Task: find which of 15 crystals that contain selenium has a minimum direct gap of 2.025 eV, within 0.090 eV. The minimum direct gap is calculated for one candidate at a time with HSE03 in VASP. Geometries were relaxed with PBEsol in a preceding step.

The following table gives the mean atomic mass of every candidate, known in advance.

```
candidate    structure  mean atomic mass (u)
Mg4Te3Se         P-4m2                    70
MgPbTeSe           R3m                   110
Sb2Se5            Fdd2                    91
Zn4TeSe2S         Pmm2                    72
Li3TaTe2Se2       Cmm2                    77
ZnCdTeSe          P3m1                    96
P2Se5             Fdd2                    65
MgCdSe2          P-6m2                    74
HgPbSeS           P3m1                   130
Cd2HgSeS2         P3m1                    95
Pb3Te2Se         P-6m2                   159
Cd2SeS            P3m1                    84
AlCuSe2          I-42d                    62
ZrHfSe4             Pc                    98
CdHgSeS            R3m                   106
```

Within crystals that contain selenium, candidates with a higher mean atomic mass have mostly shown a smaller minimum direct gap in earlier results, which directs the selection.

1. The first candidate is Mg4Te3Se, with a minimum direct gap of 2.833 eV.
2. Since the value is too high, the next candidate is ZrHfSe4, whose mean atomic mass is higher (98 u). Result: 1.239 eV.
3. A straight line through the last two results puts the target at a mean atomic mass of about 84 u. Of the remaining candidates, Cd2SeS comes nearest (84 u) and gives 1.575 eV.
4. Since the value is too low, the next candidate is Zn4TeSe2S, whose mean atomic mass is lower (72 u). Result: 1.976 eV.

This crystal is the one sought, and the search ends.